For LaRh2As2 (P4/nmm), which biaxial strain in the (001) plane brings the density of states near the Fermi level to 0.574 states/eV per atom, give or take 0.007 states/eV per atom? We find out by running r2SCAN in VASP 6.6.1. Keep in mind that the runs are limited to -1.5, -0.75, 0, +0.75 and +1.5 %.

Our first calculation is at 0 %, and it gives 0.638 states/eV per atom. This lies above the target. To see which way the value moves, we run at +1.5 % as well and get 0.713 states/eV per atom. From a linear estimate, the target should lie near -1.28 %. The closest setting available is -1.5 %, giving 0.574 states/eV per atom. That is within the tolerance, so the search ends here after three runs.